Density of crystals that contain antimony: selection of a candidate

The density of 11 crystals that contain antimony is calculated one candidate after another with PET-OMat-S in UPET, until one is within 0.10 g/cm³ of 4.45 g/cm³.

The mean atomic mass of each candidate is already known and is listed below.

| candidate | structure | mean atomic mass (u) |
|---|---|---|
| La2BeSb2Te | P-6m2 | 109.7 |
| InGeSnSb3Te8 | Pm | 120.9 |
| MnCuSb | half-Heusler | 80.1 |
| AlGa5Sb3P3 | R3 | 69.5 |
| Na2ScBiSb | P4/nmm | 84.3 |
| MgSnSb2 | Ima2 | 96.6 |
| MgInSb | half-Heusler | 87.0 |
| AlGa2Sb3 | P3m1 | 88.6 |
| GaIn4Sb5 | Cm | 113.8 |
| KSbP2O8 | R-3 | 29.2 |
| Cs2InSbBrCl5 | I4mm | 76.0 |

Among crystals that contain antimony, a higher mean atomic mass has mostly gone together with a higher density in earlier results, and the choice was made accordingly.

The search begins with MnCuSb, which gives 7.01 g/cm³. Because the result is too high, KSbP2O8 is calculated next, as its mean atomic mass of 29.2 u is lower. It gives 3.26 g/cm³. Since the value is too low, the next candidate should have a higher mean atomic mass. AlGa5Sb3P3 (69.5 u) is chosen and gives 4.54 g/cm³. The result matches the target of 4.45 g/cm³, so this is the crystal sought. The search took three runs.